Target: a work function of 4.677 eV, within 0.060 eV, among 16 films with (100) faces. Calculations are PBEsol in CP2K 2026.2, one candidate per run. Here is the mean nearest-neighbour distance of each candidate, as known from earlier work:

```
candidate       crystal structure                     film  mean nearest-neighbour distance (Å)
ZrTiCoSi2(100)              I-4m2                    3.8 Å                                 2.42
NiIrSi2(100)               Pmn2_1                    3.4 Å                                 2.24
RuO2(100)                  rutile                    4.5 Å                                 1.90
CuPd3(100)                 I4/mmm                    5.7 Å                                 2.66
LaNi2Ge2(100)              I4/mmm                    6.2 Å                                 2.48
TiAl3(100)                 I4/mmm                    3.8 Å                                 2.69
HfNiGe2(100)               Pmn2_1                    7.8 Å                                 2.48
Sn3Pb2Sb5(100)                  –  15 Å, Pb at the surface                                 3.06
PtIrGe2(100)               Pmn2_1                    3.7 Å                                 2.49
Al5Ag(100)                   C2/m                    7.1 Å                                 2.83
CuAg2Sn(100)                 Pmmn                    6.9 Å                                 2.81
Al3In(100)                 I4/mmm                   10.5 Å                                 2.95
Co2NiSi6(100)                Immm                    7.5 Å                                 2.31
NiGe(100)                    Pnma                   10.6 Å                                 2.37
NiPtSi2(100)               Pmn2_1                    5.2 Å                                 2.30
RuB2(100)                    Pmmn                    5.7 Å                                 1.86
```

From what I have seen before for films with (100) faces, the work function tends to fall as the mean nearest-neighbour distance rises. I pick candidates on that basis. I started with TiAl3(100) and got 4.473 eV. That falls short, so I went to a smaller mean nearest-neighbour distance with PtIrGe2(100) (2.49 Å): 4.670 eV. Close enough to 4.677 eV. This is the one.